The task is to find, among 12 crystals that contain silicon, one whose transverse speed of sound is 2.760 km/s to within 0.090 km/s. Each candidate is calculated separately with PBEsol in the unnamed plane-wave code.

We already know the mean atomic mass of each candidate. The values are these:

| candidate | mean atomic mass (u) |
|---|---|
| HfSiC2 (P6_3mc) | 58 |
| CuAgHgSiTe4 (I-4) | 114 |
| Sr2HfSiO6 (Fm-3m) | 48 |
| Ru2SiGe (P4/mmm) | 76 |
| Si3Ge11 (R3m) | 63 |
| ZrHfSi2S8 (I-4m2) | 49 |
| Sc2Si2O7 (C2/m) | 23 |
| SiC (zinc blende) | 20 |
| Hf3Si3N8 (R3) | 52 |
| ZnCu2SiSe4 (I-4) | 67 |
| NbRu3Si2 (P4/mmm) | 75 |
| Zr2TiPdSi4 (Pm) | 56 |

The choice is guided by earlier results for crystals that contain silicon, in which a higher mean atomic mass mostly comes with a lower transverse speed of sound. Our first choice is Sc2Si2O7, and its transverse speed of sound is 4.626 km/s. The result is above the target. We therefore turn to a crystal with a higher mean atomic mass, namely Hf3Si3N8 (52 u), and obtain 3.118 km/s. A linear estimate based on the last two results points to a mean atomic mass of about 59 u. We take HfSiC2, whose mean atomic mass of 58 u is closest among those left, and get 2.771 km/s. The search is therefore complete after three runs, and this crystal is the answer.